Locating a desired Young's modulus among crystals of three elements

To find a crystal among 11 crystals of three elements with a Young's modulus of 217.4 GPa to within 6.0 GPa, sequential GFN1-xTB calculations were carried out in tblite 0.8.0. The following table lists the candidates together with their volume per atom, taken from earlier calculations.

| candidate | structure | volume per atom (Å³) |
|---|---|---|
| TaSi5C6 | P31m | 11.794 |
| Al6AsP5 | P31m | 21.442 |
| WSeS | P-6m2 | 17.851 |
| Si2Ge7Sn | Imm2 | 24.488 |
| ScTi3C4 | Cmmm | 10.026 |
| Ga5BAs6 | P3m1 | 22.157 |
| Co3RhSi4 | R3 | 12.202 |
| NbMo2S6 | Cm | 16.903 |
| Al3AsP2 | I-4m2 | 21.464 |
| Al8As7P | P3m1 | 21.599 |
| Cu6Br5Cl | P31m | 23.873 |

Candidates were chosen according to earlier findings for crystals of three elements, in which a larger volume per atom mostly accompanied a lower Young's modulus. The search started with Ga5BAs6 and obtained 75.1 GPa. The result fell short of the target, so a candidate with a smaller volume per atom was calculated next. For Co3RhSi4, with 12.202 Å³, the result was 174.6 GPa. Since the value fell short of the target, the next candidate was chosen with a smaller volume per atom. The calculation for ScTi3C4 (10.026 Å³) yielded 284.3 GPa. Drawing a straight line through the last two results gave an estimated volume per atom of about 11.353 Å³. The closest remaining candidate was TaSi5C6, with 11.794 Å³, which gave 213.4 GPa. This crystal was therefore identified as the one sought, and the search ended after four runs.